**Crystals of two elements: locating a target minimum optical phonon frequency**

Calculations with r2SCAN in the unnamed plane-wave code, done one candidate at a time, are used to find which of 14 crystals of two elements has a minimum optical phonon frequency of 189.0 cm⁻¹ within 8.0 cm⁻¹. Earlier calculations give the volume per atom of each candidate, as listed below.

| candidate | structure | volume per atom (Å³) |
|---|---|---|
| MoP | WC type | 14.418 |
| InBr | Cmcm | 32.537 |
| ScAl3 | Cu3Au type | 17.045 |
| Si7Ge | P-43m | 20.442 |
| GeSe2 | I-42d | 28.197 |
| Ti2Ga | P6_3/mmc | 15.959 |
| AgSb | WC type | 23.110 |
| SiGe2 | P3m1 | 21.798 |
| RuMo | R-3m | 14.584 |
| MgH2 | Pbcn | 9.881 |
| CaC2 | C2/m | 16.152 |
| CdS | wurtzite | 25.401 |
| TiCu | P3m1 | 14.662 |
| TaW | Cmmm | 16.781 |

For crystals of two elements, earlier results show that the minimum optical phonon frequency is mostly lower where the volume per atom is larger. This rule guides which candidate comes next.

Starting with InBr gives 19.1 cm⁻¹. Since the result falls short of the target, SiGe2 follows, its volume per atom being smaller at 21.798 Å³. The result is 68.0 cm⁻¹. The value is below the target. A candidate with a smaller volume per atom, RuMo at 14.584 Å³, gives 106.9 cm⁻¹. With the result too low, MgH2 is chosen for its smaller volume per atom of 9.881 Å³. It returns 189.8 cm⁻¹. Here the crystal that was looked for is found, and no further candidates are needed.